Target density of Ba2TiNbO6 (P4/mmm): scan in pressure

For Ba2TiNbO6 (P4/mmm), the pressure is varied until the density is within 0.020 g/cm³ of 6.798 g/cm³. All runs use PBEsol in Quantum ESPRESSO 7.5. The data set contains runs at 0, 2.5, 5, 7.5 and 10 GPa and at no other settings.

The first run, at 0 GPa, gives 6.478 g/cm³. 2.5 GPa is chosen next. The value so far is too low, and pressure raises the density. The run with 2.5 GPa gives 6.565 g/cm³.

Fitting a straight line to the last two results puts the target near 9.2 GPa. The run at 10 GPa, the closest available setting, gives 6.805 g/cm³. This is within the tolerance, and the search ends.